Using HSE06 in Quantum ESPRESSO 7.5, we calculate the ionisation energy of 9 films with (001) faces one after the other until one of them comes within 0.1 eV of 7.6 eV. All structures used here were first relaxed with PBE. Earlier calculations provide the band gap of every candidate, as summarized in the following table.

| candidate | crystal structure | film | band gap (eV) |
|---|---|---|---|
| Sr2Ca3Br10(001) | – | 11 Å, Sr at the surface | 5.088 |
| CsAg2Cl3(001) | – | 11 Å, Ag at the surface | 2.582 |
| LuN(001) | rock salt | 14.3 Å | 1.175 |
| KBH4(001) | F-43m | 10.0 Å | 6.887 |
| AlPO4(001) | P2_1 | 9.0 Å | 5.375 |
| ScN(001) | rock salt | 6.8 Å | 1.171 |
| SrS(001) | rock salt | 12.1 Å | 3.552 |
| CsCl(001) | – | 11 Å, Cs at the surface | 5.743 |
| CaBr2(001) | – | 11 Å, Ca at the surface | 5.226 |

Among films with (001) faces, a larger band gap mostly goes with a higher ionisation energy, according to earlier results. This guided which candidate to try next.

1. We start with CaBr2(001), which gives 7.1 eV.
2. Too low, so we move to a larger band gap. The candidate CsCl(001) has 5.743 eV and gives 6.7 eV.
3. CsCl(001) did not behave as the rule of thumb predicts, so the band gap is not all that counts. The search continues from here. To bring the value up, we take KBH4(001), which has a larger band gap (6.887 eV). This gives 7.6 eV.

That matches the target of 7.6 eV, and the search stops after three runs.